At which pressure does the density of PHF2 (P2_12_12_1) come to 2.67 g/cm³? The answer is found by calculations with PET-OMat-S+D3(BJ) in UPET. A deviation of up to 0.03 g/cm³ is accepted. Runs are possible only at the following settings: 0, 1.5, 3 and 6 GPa.

A first calculation is made at 0 GPa. It returns 2.26 g/cm³.

The value so far is too low. Since pressure raises the density, the next setting is taken from the side this points to. That setting is 1.5 GPa. It gives 2.50 g/cm³.

The last two results define a straight line. This line meets the target at about 2.6 GPa. The next run uses the nearest setting, 3 GPa, and gives 2.66 g/cm³.

The result matches the target of 2.67 g/cm³ within the tolerance. No further runs are needed.